For HfTi2NbSi4 (Pmmm), the pressure is sought at which the density equals 6.75 g/cm³ within a tolerance of 0.02 g/cm³. The calculations are done with r2SCAN in VASP 6.6.1. Runs are possible at 0, 2.5, 5, 7.5 and 10 GPa, and at no intermediate or other setting.

The first run, at 0 GPa, gives 6.40 g/cm³. It is known that pressure raises the density. As the value so far is too low, the next setting lies on the side this indicates, and the run at 5 GPa gives 6.64 g/cm³. Drawing a straight line through the last two points puts the target near 7.3 GPa. The next run is therefore made at 7.5 GPa, the nearest available setting, and gives 6.74 g/cm³. This lies within the tolerance of the target value, and no further runs are needed.

All of the runs discussed above appear in the following table, in chronological order.

| pressure (GPa) | density (g/cm³) |
|---|---|
| 0 | 6.40 |
| 5 | 6.64 |
| 7.5 | 6.74 |